Searching crystals that contain antimony for a chosen mean nearest-neighbour distance

We look for a crystal among 14 crystals that contain antimony with a mean nearest-neighbour distance of 2.4760 Å, to within 0.0100 Å. Each candidate is calculated separately, using PBEsol in VASP.

The table below lists the mean atomic mass of each candidate, which is already known.

```
candidate             mean atomic mass (u)
Al10Sb5As2P3 (Pm)                     56.1
LaAl2SbO6 (R32)                       41.1
Al3GaSb4 (P3m1)                       79.7
MgZnGe2Sb4 (I-4)                      90.2
AlSbP2 (R3m)                          52.7
Al2InSbAs2 (P3m1)                     73.4
Al2GaInSb3As (Pm)                     84.8
Li2PtSb (F-43m)                       82.7
Ga2SbP (I-42d)                        73.0
AlIn2Sb2P (P3m1)                      88.5
Al3Ga2In2Sb7 (I-4m2)                  93.0
CoSb2 (Pnnm)                         100.8
In2AuSb2 (P-1)                       134.0
Ga2In2Sb3As (Pmm2)                   101.2
```

For crystals that contain antimony, earlier results suggest that the mean nearest-neighbour distance is mostly larger when the mean atomic mass is higher. The choice of candidates follows this trend.

The search begins with Al3GaSb4, whose mean nearest-neighbour distance is 2.6613 Å. Since the value is too high, we pick Al10Sb5As2P3, whose mean atomic mass is lower at 56.1 u. The calculation gives 2.4760 Å. That settles it after two runs: this crystal is the one we were looking for.